The question addressed was at which strain along [1-100] under uniaxial stress the band gap of AlN (wurtzite) attains 4.158 eV, within 0.010 eV. It was answered by PBEsol calculations performed with Quantum ESPRESSO. Calculations can be performed only at the following settings: -1.2, 0, +1.2 and +2.4 %.

At 0 %, a value of 4.076 eV was obtained in the first run. The first value lies below the target. To establish which way to proceed, a second run was carried out at +2.4 %. The result was 3.892 eV. According to a straight line through the last two runs, the target lies at about -1.1 %. The closest setting available, -1.2 %, gave 4.158 eV. The target of 4.158 eV is thus met within the tolerance, and the search is ended after three runs.